## Matching a wanted effective electron mass across crystals that contain oxygen

Target: an effective electron mass of 0.229 mₑ within 0.010 mₑ, among 9 crystals that contain oxygen. Each candidate is calculated in turn with AM05 in SIESTA.

Below are the minimum direct gaps of all candidates, as calculated earlier.

| candidate | structure | minimum direct gap (eV) |
|---|---|---|
| Sr2ZrSnS2O4 | I4/m | 2.53 |
| Lu2CdSiO6 | R-3 | 3.59 |
| CaSn2PbO6 | P4/mmm | 0.97 |
| Li2AlRhO4 | P-3m1 | 1.24 |
| ScInCdO4 | R3m | 1.30 |
| Zn4CdO5 | I-4m2 | 0.50 |
| Mg2ZrSnO6 | P4/mmm | 0.97 |
| ScGaO3 | R3c | 3.79 |
| Mg4Al6SO12 | I-43m | 4.13 |

For crystals that contain oxygen, earlier results link a larger minimum direct gap mostly to a larger effective electron mass. The choice of candidates follows this.

1. Candidate 1 is ScGaO3, with an effective electron mass of 0.484 mₑ.
2. Above the target, so a smaller minimum direct gap is tried next. Sr2ZrSnS2O4, at 2.53 eV, gives 0.356 mₑ.
3. Linear estimate: minimum direct gap of about 1.28 eV. Closest remaining candidate ScInCdO4 (1.30 eV) gives 0.234 mₑ.

Match found after three runs: this crystal meets 0.229 mₑ within tolerance.